For CuAuGe2 (P-3m1), the question is which biaxial strain in the (10-10) plane gives a volume per atom of 17.811 Å³ within 0.020 Å³. Each run is a PBE calculation in VASP 6.6.1. The answer is limited to the computed settings, which are -1, 0, +1 and +2 %.

Starting at 0 %, the run gives 17.936 Å³. The value so far is too high. Since stretching a crystal usually gives it more volume, the next run uses -1 %, which gives 17.819 Å³. The result meets the target of 17.811 Å³ within the tolerance. The search is complete.